Progress on matching a set shear modulus among crystals that contain carbon

We set out to find which of 11 crystals that contain carbon has a shear modulus of 152.09 GPa, within 6.00 GPa, calculating the shear modulus with PET-MAD-S 1.6 in UPET for one candidate at a time. Previous calculations provide the formation energy for all candidates, which are summarised in the table that follows.

| candidate | structure | formation energy (eV/atom) |
|---|---|---|
| HfWCN | Pmn2_1 | -0.7544 |
| Si7Ge3C4 | R3m | 0.2763 |
| VInC2 | R3m | 0.5356 |
| TaMo2CN2 | P-6m2 | -0.6811 |
| ZrHf5C2N4 | Cmmm | -1.7038 |
| Hf2Ti2CN3 | Cm | -1.7691 |
| GeSn14C | F-43m | 0.2205 |
| Zr4SiC3 | P6_3/mmc | -0.9808 |
| Ta2Nb2CN3 | P3m1 | -1.0273 |
| ZrMoCN | P-3m1 | -0.5747 |
| Hf3Mo3CN5 | P2/m | -1.0014 |

Among crystals that contain carbon, a higher formation energy has generally gone together with a lower shear modulus in earlier results, so the search was steered accordingly. A first calculation, for VInC2, yielded a shear modulus of 44.59 GPa. That was lower than wanted, so the search continued with HfWCN, which has a lower formation energy at -0.7544 eV/atom. Its result was 199.11 GPa. The last two results, joined by a straight line, suggest a formation energy of about -0.3619 eV/atom. The nearest remaining candidate is ZrMoCN (-0.5747 eV/atom), for which we found 153.92 GPa. With this result the sought crystal had been found, and no further candidates were examined.